Using CP2K with PBE, the search determines the strain along [111] under uniaxial stress at which the volume per atom of SiSn (zinc blende) equals 28.293 Å³, within a tolerance of 0.030 Å³. Runs are possible only at the following settings: -1, 0, +1 and +2 %.

The initial run is made at +1 % and returns 28.506 Å³. The latest result is too high. The next setting is taken from the side indicated by the fact that stretching a crystal usually gives it more volume, so the search proceeds to 0 %, where the value is 28.311 Å³. This meets the target of 28.293 Å³: at 0 % the value is 28.311 Å³, after two runs in total.